# Selection among crystals that contain gallium of a crystal with a prescribed Young's modulus

A Young's modulus of 90 GPa, within 3 GPa, is to be found among 10 crystals that contain gallium. Calculations with PBE+D3(BJ) in CP2K are carried out for one candidate at a time. Values of the volume per atom are available from earlier calculations for all candidates and are summarised in the following table.

```json
[
  {"candidate": "GaP", "structure": "zinc blende", "volume per atom (Å³)": 20.31},
  {"candidate": "Al2GaInSb2As2", "structure": "Fmm2", "volume per atom (Å³)": 27.33},
  {"candidate": "AlGaIn2Sb4", "structure": "I-42m", "volume per atom (Å³)": 32.14},
  {"candidate": "Ga2TeSe", "structure": "P-3m1", "volume per atom (Å³)": 27.68},
  {"candidate": "GaInSb2", "structure": "R3m", "volume per atom (Å³)": 32.35},
  {"candidate": "GaN", "structure": "zinc blende", "volume per atom (Å³)": 11.67},
  {"candidate": "Al3Ga3Sb3AsP2", "structure": "P31m", "volume per atom (Å³)": 24.88},
  {"candidate": "GaCu2BSe4", "structure": "I-4", "volume per atom (Å³)": 19.40},
  {"candidate": "Ga3AsP2", "structure": "Imm2", "volume per atom (Å³)": 21.20},
  {"candidate": "SrGa3", "structure": "Cu3Au type", "volume per atom (Å³)": 22.28}
]
```

The choice is guided by a trend seen in earlier results for crystals that contain gallium: among them, a larger volume per atom mostly goes with a lower Young's modulus. The calculation is first performed for Ga2TeSe, yielding a Young's modulus of 48 GPa. This result is too low, so a crystal with a smaller volume per atom is taken next: Al3Ga3Sb3AsP2, with a volume per atom of 24.88 Å³. It gives 93 GPa. Since this value lies within the tolerance, the crystal is identified as the one that was sought, two runs having been made in all.